In this exercise, the minimum direct gap of 10 crystals of space group Fm-3m is calculated candidate by candidate with HSE06 in VASP, until one is found at 3.58 eV within 0.10 eV. Before these calculations, the structures were relaxed with a different method, PBE. We have at our disposal the mean atomic mass of each candidate, listed in the table below.

| candidate | mean atomic mass (u) |
|---|---|
| Ba2NbBiO6 | 67.3 |
| Na2NiF6 | 24.3 |
| Sr2AlSbO6 | 42.0 |
| Na3ScI6 | 87.5 |
| Cs2SiF6 | 45.3 |
| Rb2TiCl6 | 47.9 |
| Cs2GaTlF6 | 65.4 |
| Sr2FeH6 | 26.3 |
| Cs2TeCl6 | 67.3 |
| CsTlCl3 | 88.7 |

For crystals of space group Fm-3m, earlier results indicate that the minimum direct gap is mostly smaller where the mean atomic mass is higher. The choice of candidate is guided accordingly. The search starts at Sr2FeH6, whose calculated minimum direct gap is 3.79 eV. Since the value is too high, the next candidate should have a higher mean atomic mass. We choose Sr2AlSbO6 (42.0 u), which gives 3.51 eV. The result matches the target of 3.58 eV within the tolerance, so this is the crystal we were looking for.